# Finding the strain along [001] under uniaxial stress that gives SnO2 (rutile) a wanted minimum direct gap

Question: at what strain along [001] under uniaxial stress is the minimum direct gap of SnO2 (rutile) equal to 2.730 eV, within 0.010 eV? Method: HSE06@PBE calculations with GPAW. The crystal structures were relaxed beforehand with another method, PBEsol. Keep in mind that runs can be done at -2, -1, 0, +1 and +2 % and nowhere in between.

The search begins at +2 %, which gives 2.581 eV.

The first result, taken at an end of the range, was too low. That leaves settings on one side only, so we go on with +1 %, which yields 2.652 eV.

Draw a straight line through the last two results: it hits the target near -0.1 %. The nearest setting we can use is 0 %, and it gives 2.724 eV.

That is close enough to 2.730 eV, so we stop.